**Setting the density of Ir (fcc) through the share of Ir replaced by Cu**

You want to know what share of Ir replaced by Cu brings the density of Ir (fcc) to 9.12 g/cm³, give or take 0.70 g/cm³. I find out with r2SCAN in VASP 6.6.1. Keep in mind that the setup allows 0, 25, 50, 75 and 100 % and nothing else.

Starting at 25 %, I get a value of 19.25 g/cm³. That is too high, and one run does not tell me which way to go, so I make a second run at 0 %. It gives 22.32 g/cm³. That moves away from the target, so I turn around and run 50 %. It gives 16.20 g/cm³. The last step goes the right way but not far enough, so I move on to 75 %. It gives 12.94 g/cm³. That is the right direction, but not yet far enough. At 100 %, further on, I get 9.20 g/cm³. That is within the tolerance, and the search stops here.

I put all the runs described so far into the following table, in the order I made them.

| share replaced (%) | density (g/cm³) |
|---|---|
| 25 | 19.25 |
| 0 | 22.32 |
| 50 | 16.20 |
| 75 | 12.94 |
| 100 | 9.20 |